Candidates: 14 crystals that contain titanium. Wanted: a Debye temperature of 609.89 K, tolerance 20.00 K. The Debye temperature is computed candidate by candidate with PBEsol in the unnamed plane-wave code.

Earlier calculations give the mean nearest-neighbour distance for every candidate. These values are listed here.

| candidate | structure | mean nearest-neighbour distance (Å) |
|---|---|---|
| Zr2TiN | P6_3/mmc | 2.4514 |
| Ti6NO | P-31c | 2.0705 |
| Ti2IrSi2 | P4/mbm | 2.4517 |
| HfTi2C3 | I4/mmm | 2.1363 |
| TiW2 | I4/mmm | 2.6981 |
| TiAlNiIr | P4mm | 2.5499 |
| TiPtSi2 | Pmmm | 2.5841 |
| TiTa2VC4 | P4/mmm | 2.1668 |
| Zr2HfTiN4 | P4/mmm | 2.2355 |
| Ti3N | P6_322 | 2.0528 |
| TiMnIrGe | F-43m | 2.5722 |
| ZrTiVC2 | R3m | 2.1143 |
| TiTaSi2 | P-6m2 | 2.6472 |
| Ti2VWSi4 | Pmm2 | 2.5604 |

The search relies on earlier results for crystals that contain titanium. In these, the Debye temperature is mostly lower where the mean nearest-neighbour distance is larger.

The first candidate is TiPtSi2. Its Debye temperature comes out as 308.08 K. That is too low. Next comes a crystal with a smaller mean nearest-neighbour distance: Ti6NO, at 2.0705 Å. It gives 608.75 K. This crystal fits. The search is complete after two runs.